# Which strain along [100] under uniaxial stress brings the uniaxial stress of HfTiB2 (Pmc2_1) to a set value

For HfTiB2 (Pmc2_1), the uniaxial stress is to be brought to 4.2 GPa, within 0.8 GPa, by choosing the strain along [100] under uniaxial stress. Calculations with PET-MAD-S 1.6 in UPET at different settings settle the question. Here the available settings are -2, -1, +1 and +2 %, and results exist for no others.

The search opens with a run at −1 %, which gives −4.2 GPa. The result up to now is too low. It is known that more stretching needs more tensile stress, so the setting should be changed in that sense, and we therefore try +2 %, obtaining 7.8 GPa. Drawing a straight line through the last two results, we expect the target near +1.1 %. We therefore run at +1 %, the closest available setting, and obtain 4.0 GPa. The result agrees with 4.2 GPa to within the tolerance, and no further runs are needed.

Each run mentioned above appears once in the table that follows, in the order it was done.

| strain (%) | uniaxial stress (GPa) |
|---|---|
| −1 | −4.2 |
| 2 | 7.8 |
| 1 | 4.0 |